Among 14 crystals that contain aluminium, one is sought whose Young's modulus equals 95.70 GPa within 10.00 GPa. Each candidate is calculated in turn with MACE-MPA-0 in MACE. From earlier calculations, the mean nearest-neighbour distance is known for every candidate. The values are shown below.

```
candidate             mean nearest-neighbour distance (Å)
Al7CoW4 (Imm2)                                     2.6118
Sc2AlGaN4 (P3m1)                                   1.9858
AlGaAg2S4 (I-4)                                    2.3595
Al4CuPt3 (R3)                                      2.5676
LuAl2InO6 (R3)                                     1.9529
La4AlCuO8 (C2/m)                                   2.0996
Y3AlN4 (R-3m)                                      2.3406
Sc2AlN3 (P-3m1)                                    2.1728
Sc4AlN5 (I4/m)                                     2.1703
TaAl12 (Im-3)                                      2.7525
Al2Pt (antifluorite)                               2.5689
AlFe2BiO6 (R3)                                     2.0010
LiLu4AlS8 (F-43m)                                  2.4665
AlGaCu2O4 (P-3m1)                                  1.8988
```

The choice is guided by earlier results for crystals that contain aluminium, in which a larger mean nearest-neighbour distance was mostly accompanied by a lower Young's modulus. The first calculation is made for Sc2AlGaN4 and yields 154.97 GPa. Because the last result is too high, the search moves to a crystal with a larger mean nearest-neighbour distance, namely Sc4AlN5 (2.1703 Å). The result is 365.57 GPa. The result for Sc4AlN5 moved away from the target, against the rule of thumb, so the mean nearest-neighbour distance is not the only factor that matters. The search continues. Since the result is above the target, a crystal with a larger mean nearest-neighbour distance is chosen next. This is TaAl12, whose mean nearest-neighbour distance is 2.7525 Å, and its result is 101.63 GPa. This is close enough to the target of 95.70 GPa, and the search among the crystals ends here.